**Matching a target band gap within crystals of four elements**

Among 13 crystals of four elements, I searched for one with a band gap of 2.74 eV, to within 0.10 eV, calculating candidates one by one with LAK in VASP 6.6.1. The crystal structures were relaxed beforehand with r2SCAN, not with the method used here.

The candidates and their mean atomic masses, which are already known:

| candidate | structure | mean atomic mass (u) |
|---|---|---|
| ZrTiSn2O6 | P4mm | 47 |
| Ba2TaSbO6 | P4/mmm | 67 |
| HfTa3Si2Ge2 | Pm | 115 |
| TaWSiC | R3m | 101 |
| Li2MoGeO6 | R-3 | 28 |
| CuAgAu4Sn6 | P3m1 | 139 |
| BaSrPt2O6 | P-6m2 | 71 |
| CuSbTeSe | R3m | 98 |
| Zr2Hf2CN2 | P2 | 83 |
| Ni2Cu3Ag4Sn3 | P3m1 | 91 |
| InAg2BSe4 | I-4 | 82 |
| InGaZnO4 | R3m | 45 |
| CsLuBr2Cl2 | R3m | 90 |

Among crystals of four elements, a higher mean atomic mass has mostly gone with a smaller band gap in earlier results, so I let that guide which candidate to try. Starting with Zr2Hf2CN2, I obtain a band gap of 0.00 eV. The value falls short, so the next candidate is Li2MoGeO6, with the lower mean atomic mass of 28 u. I get 2.80 eV. I stopped here, since this crystal fits the target of 2.74 eV.